We search 14 crystals that contain sulfur for one with a minimum direct gap of 1.7 eV, allowing 0.1 eV either way. Each candidate is calculated on its own, with r2SCAN+D3(BJ) in GPAW 26.7.0.

Before we start, the table shows the known mean atomic mass of every candidate.

| candidate | structure | mean atomic mass (u) |
|---|---|---|
| Bi2S3 | Pnnm | 102.83 |
| GaSb3Te2SeS3 | Cm | 86.54 |
| W2Se3S | Pmc2_1 | 106.11 |
| MoSnSeS3 | P3m1 | 64.97 |
| H2S | P4_2nm | 11.36 |
| WMo2Se3S3 | Cm | 78.76 |
| HfPt3Se5S3 | Pm | 104.56 |
| Mo4Se7S | Cm | 80.72 |
| AlPS4 | P-42c | 31.03 |
| W2TeSeS2 | P3m1 | 106.40 |
| RuS2 | Pnnm | 55.06 |
| Mo4Se7S | Pm | 80.72 |
| CdHgSeS | P3m1 | 106.01 |
| Mo2SeS3 | P2_1/m | 61.18 |

Earlier results for crystals that contain sulfur show that those with a higher mean atomic mass mostly have a smaller minimum direct gap. We use this to guide our choice.

For W2TeSeS2, the first one we try, the minimum direct gap is 1.4 eV. Since the result is too low, the next candidate should have a lower mean atomic mass. We take Bi2S3 (102.83 u) and get 0.8 eV. The value for Bi2S3 went the wrong way, even though its mean atomic mass suggested otherwise. So the mean atomic mass is not all that counts, and we continue. To bring the value up, we go to a crystal with a lower mean atomic mass: Mo4Se7S (Cm), at 80.72 u. This gives 1.5 eV. A straight line through the last two results puts the target at a mean atomic mass of about 74.40 u. Of the crystals left, WMo2Se3S3 comes nearest, with 78.76 u, and it gives 1.5 eV. The value is below the target. We move to a lower mean atomic mass and pick MoSnSeS3, with 64.97 u, which gives 1.2 eV. This time the rule of thumb did not work: the result for MoSnSeS3 moved away from the target. Other things besides the mean atomic mass matter, and the search goes on. Since the result is too low, the next candidate should have a lower mean atomic mass. We take RuS2 (55.06 u) and get 1.7 eV. That is the crystal we wanted. The search ends here.